Here the pressure serves as the setting to be tuned. The goal is a mean nearest-neighbour distance of 2.429 Å for ReMoSe2S2 (P3m1), within 0.001 Å, as calculated with PBE+D3(BJ) in VASP. The available runs cover the settings 0, 1.5, 3 and 4.5 GPa. No other setting can be run.

The initial setting is 1.5 GPa. It gives 2.434 Å. The value obtained so far was too high. It is known that pressure usually brings the atoms closer together. The next run therefore used 3 GPa, on the side this points to. It gave 2.429 Å. This result lies within the tolerance, so the search ends here.